To pin down the biaxial strain in the (0001) plane at which Mg2ZnO3 (P-3m1) had a mean nearest-neighbour distance of 2.1231 Å, within 0.0010 Å, a series of PET-OMat-S runs was made in UPET 0.3.1. Only a fixed set of settings was available for the simulations: -0.75, 0, +0.75 and +1.5 %.

A first calculation at 0 % yielded 2.1317 Å.

The value so far was too high. Since stretching a crystal usually moves its atoms apart, the next run used -0.75 %, which gave 2.1232 Å.

The value was within the tolerance of the target, which ended the search after two runs.